Tuning the mean nearest-neighbour distance of Zn2TeS (P3m1) by pressure

This search concerned the pressure needed for Zn2TeS (P3m1) to reach a mean nearest-neighbour distance of 2.412 Å, within 0.001 Å. The mean nearest-neighbour distance was calculated with PET-MAD-S 1.6, using UPET. Only the settings 0, 0.5, 1 and 1.5 GPa were available for the runs.

Starting at 1 GPa, the first result was 2.406 Å. At this stage the result was too low. It is known that pressure usually brings the atoms closer together, so the search moved to 0 GPa. There the value was 2.418 Å. A linear estimate from the last two runs put the target at about 0.50 GPa, so the next run was made at the nearest available setting, 0.5 GPa. It gave 2.412 Å. Since this fell within the tolerance, the search stopped after three runs.

Each run described above appears in the table below, ordered by when it was made.

| pressure (GPa) | mean nearest-neighbour distance (Å) |
|---|---|
| 1 | 2.406 |
| 0 | 2.418 |
| 0.5 | 2.412 |